Question: at which share of Ge replaced by Sn does the transverse speed of sound of SiGe3O8 (P2/m) reach 4.87 km/s, within 0.06 km/s? The answer is obtained from r2SCAN calculations in the unnamed code. Calculations are available only at 0, 33.3, 66.7 and 100 %.

The first run, at 100 %, gives 4.14 km/s. The value from the first run, taken at the outermost setting, was too low. This left one side of the range open, and 66.7 % was tried next, with the result 4.51 km/s. A straight line through the last two results puts the target near 34 %. At 33.3 %, the nearest setting available, the value is 4.86 km/s. This is within the tolerance of the target, and the search ends.

All runs described above are listed below in the order in which they were carried out.

```
share replaced (%)  transverse speed of sound (km/s)
100                                             4.14
66.7                                            4.51
33.3                                            4.86
```